Our task is to find, among 16 point defects in crystals that contain silicon, a crystal whose substitution energy is 4.73 eV, within 0.30 eV. Each candidate is calculated in turn with MACE-MPA-0, using MACE 0.3.16.

For each candidate, the table lists the change in volume per atom from earlier calculations.

```json
[
  {"candidate": "Si3Ge", "crystal structure": "P-4m2", "defect": "As-doped, cell of 32 atoms", "change in volume (%)": -0.25},
  {"candidate": "Si2GeN4", "crystal structure": "I-42d", "defect": "B-doped, cell of 28 atoms", "change in volume (%)": -4.46},
  {"candidate": "Pd2SiGe", "crystal structure": "Pmc2_1", "defect": "Zn-doped, cell of 32 atoms", "change in volume (%)": 0.43},
  {"candidate": "SiC", "crystal structure": "P3m1", "defect": "Mo-doped, cell of 40 atoms", "change in volume (%)": 1.27},
  {"candidate": "Ti6AlSiC4", "crystal structure": "P-6m2", "defect": "O-doped, cell of 48 atoms", "change in volume (%)": -0.28},
  {"candidate": "Mo3Si", "crystal structure": "Pm-3n", "defect": "Ge-doped, cell of 32 atoms", "change in volume (%)": 0.33},
  {"candidate": "Si3Ge2Sn", "crystal structure": "P3m1", "defect": "In-doped, cell of 24 atoms", "change in volume (%)": 0.14},
  {"candidate": "TiVSi2", "crystal structure": "Cmmm", "defect": "Y-doped, cell of 32 atoms", "change in volume (%)": 6.81},
  {"candidate": "W4Si7Ge", "crystal structure": "Amm2", "defect": "In-doped, cell of 36 atoms", "change in volume (%)": 1.46},
  {"candidate": "CoSi2", "crystal structure": "fluorite", "defect": "Mn-doped, cell of 24 atoms", "change in volume (%)": 0.20},
  {"candidate": "ZrCuSi2", "crystal structure": "P4/nmm", "defect": "Al-doped, cell of 32 atoms", "change in volume (%)": 0.40},
  {"candidate": "SiGe3O8", "crystal structure": "Cmmm", "defect": "N-doped, cell of 24 atoms", "change in volume (%)": 0.90},
  {"candidate": "SiGeO4", "crystal structure": "I4_1md", "defect": "Bi-doped, cell of 36 atoms", "change in volume (%)": 4.98},
  {"candidate": "SiGe5N8", "crystal structure": "I-4", "defect": "Ga-doped, cell of 28 atoms", "change in volume (%)": -0.07},
  {"candidate": "Cu2HgSiS4", "crystal structure": "Pmn2_1", "defect": "In-doped, cell of 32 atoms", "change in volume (%)": -0.17},
  {"candidate": "SiGe6C", "crystal structure": "P3m1", "defect": "B-doped, cell of 32 atoms", "change in volume (%)": -4.10}
]
```

Earlier results for point defects in crystals that contain silicon show that those with a larger change in volume per atom mostly have a higher substitution energy. We use this to guide the choice. The search opens with B-doped Si2GeN4. Its substitution energy is -0.09 eV. Too low, then, and so the next candidate should have a larger change in volume per atom. We take In-doped W4Si7Ge (1.46 %) and find 2.87 eV. Joining the last two results by a straight line, we expect the target at a change in volume per atom near 5.18 %. The closest remaining candidate is Bi-doped SiGeO4 (4.98 %), which gives 4.67 eV. This value is within the tolerance, so this crystal is the one we wanted.